Films with (11-20) faces with a specified electron affinity

Among 11 films with (11-20) faces, a crystal is sought whose electron affinity is 4.375 eV ± 0.050 eV. Candidates are calculated one by one with PBEsol in CP2K 2026.2. Crystal structures were relaxed beforehand with PBE. The band gap of each candidate is known from earlier calculations and is listed below.

```json
[
  {"candidate": "CdHgTeS(11-20)", "crystal structure": "P3m1", "film": "6.7 Å", "band gap (eV)": 1.3},
  {"candidate": "Si2Ge3Sn(11-20)", "crystal structure": "P3m1", "film": "8.2 Å, H-capped", "band gap (eV)": 1.1},
  {"candidate": "SrSnSe2(11-20)", "crystal structure": "R-3m", "film": "4.4 Å", "band gap (eV)": 2.0},
  {"candidate": "Ga2InBiAs2(11-20)", "crystal structure": "P3m1", "film": "6.4 Å", "band gap (eV)": 0.3},
  {"candidate": "TaGaC2(11-20)", "crystal structure": "R3m", "film": "6.9 Å", "band gap (eV)": 0.6},
  {"candidate": "HgCdTe2(11-20)", "crystal structure": "R3m", "film": "4.7 Å", "band gap (eV)": 1.6},
  {"candidate": "In3SbAsN(11-20)", "crystal structure": "P3m1", "film": "6.3 Å", "band gap (eV)": 0.3},
  {"candidate": "PbAs2O6(11-20)", "crystal structure": "P-31m", "film": "5.0 Å", "band gap (eV)": 3.2},
  {"candidate": "Ge3Sn(11-20)", "crystal structure": "R3m", "film": "8.5 Å, H-capped", "band gap (eV)": 0.6},
  {"candidate": "AlIn4Sb3N2(11-20)", "crystal structure": "R3m", "film": "4.1 Å", "band gap (eV)": 1.0},
  {"candidate": "Al2TeC(11-20)", "crystal structure": "R3m", "film": "11.0 Å", "band gap (eV)": 0.6}
]
```

The choice is guided by earlier results for films with (11-20) faces, in which a larger band gap was mostly accompanied by a smaller electron affinity. Run 1: Ge3Sn(11-20), 3.850 eV. Too low. Next: Ga2InBiAs2(11-20), with a smaller band gap (0.3 eV). Result: 4.373 eV. This is the crystal sought. The search is complete after two runs.